### Which biaxial strain in the (0001) plane brings the density of LaTi2BiO6 (R32) to a set value

For LaTi2BiO6 (R32), the density is to be brought to 7.36 g/cm³, within 0.01 g/cm³, by choosing the biaxial strain in the (0001) plane. Calculations with PBEsol in GPAW 26.7.0 at different settings settle the question. Calculations are available only at -0.8, 0, +0.8 and +1.6 %, so the answer has to be chosen from among these settings.

At 0 %, the first run gives a value of 7.45 g/cm³. As the value we have is too high, we use the fact that stretching a crystal usually lowers its density to decide where to go next. This points to +0.8 %, for which the calculation gives 7.41 g/cm³. The linear estimate from the last two runs is about +1.80 %, so the next run is at the nearest available setting, +1.6 %. It gives 7.36 g/cm³. Since this lies within the tolerance of the target value, we stop here, having made three runs in total.